Target formation energy within crystals that contain strontium

Among 10 crystals that contain strontium, one with a formation energy of −0.454 eV/atom within 0.100 eV/atom is sought. r2SCAN calculations in VASP 6.6.1, one candidate at a time.

Each candidate's mean nearest-neighbour distance is already known from earlier calculations:

| candidate | mean nearest-neighbour distance (Å) |
|---|---|
| SrTi2PbO6 (I4mm) | 2.0436 |
| SrCa3Pb12 (Im-3m) | 3.4629 |
| BaSrTi2O6 (P4/mmm) | 2.1300 |
| Sr2HfTiO6 (I4/m) | 2.1088 |
| SrMgZrVO6 (F-43m) | 2.0930 |
| SrCaZr2O6 (P4mm) | 2.1343 |
| RbSrAu10 (P6/mmm) | 2.8986 |
| Sr3SiS (Imma) | 2.9514 |
| Sr2NF (R-3m) | 2.6209 |
| Ba7Sr (Fm-3m) | 4.5255 |

The search is guided by earlier results for crystals that contain strontium: where the mean nearest-neighbour distance is larger, the formation energy is mostly higher as well. Starting with SrTi2PbO6: formation energy −3.035 eV/atom. Since the result falls short, the next pick has a larger mean nearest-neighbour distance: SrCa3Pb12 at 3.4629 Å, yielding −0.421 eV/atom. Match found after two runs: this crystal meets −0.454 eV/atom within tolerance.